Using PBE+D3 in CP2K 2026.2, we look for the strain along [100] under uniaxial stress that brings the transverse strain of LiHO (P4/nmm) to 0.508 %, within 0.050 %. The runs can only be made at the following settings: -1.5, -0.75, +0.75 and +1.5 %.

The search begins with a run at +1.5 %, which gives -0.533 %. To correct a value that is too low, we use the fact that a crystal that is stretched in one direction usually shrinks across it. This leads to -0.75 %, and the run gives 0.256 %. Following a straight line through the last two points, the target should lie near -1.47 %. So the next run is at -1.5 %, the closest setting, and gives 0.494 %. Since this is close enough to 0.508 %, the search is complete.